### Tuning the band gap of AlInO3 (R32) by biaxial strain in the (10-10) plane

This study addressed the biaxial strain in the (10-10) plane required for a band gap of 2.53 eV in AlInO3 (R32), within 0.01 eV. The band gap was calculated with PBEsol using VASP. Only the settings -2, -1, 0, +1 and +2 % were available for the calculations.

The starting point was 0 %, with a result of 2.47 eV. With the value below the target and only one run available, the direction was unknown. A second run at +1 % gave 2.39 eV.

Drawing a straight line through the last two points gave an estimate of about -0.7 %. The nearest available setting was -1 %, which gave 2.51 eV. The previous step moved toward the target without reaching it. A run further along, at -2 %, yielded 2.53 eV. The target was met at -2 %, with 2.53 eV, after four runs.